Runs with PBE in VASP are used to find the strain along [100] under uniaxial stress at which TaNb2AsP2 (Cm) reaches a density of 8.482 g/cm³. A deviation of up to 0.006 g/cm³ is accepted. Calculations are available only at -1, 0, +1 and +2 %.

The search starts at 0 %. The result is 8.444 g/cm³.

A result that is too low calls for a change of setting. The change is chosen because stretching a crystal usually lowers its density. −1 % is taken next. It yields 8.483 g/cm³.

The tolerance is met. The search took two runs in total.

The runs interpolate to about −0.97 % for a value of exactly 8.482 g/cm³.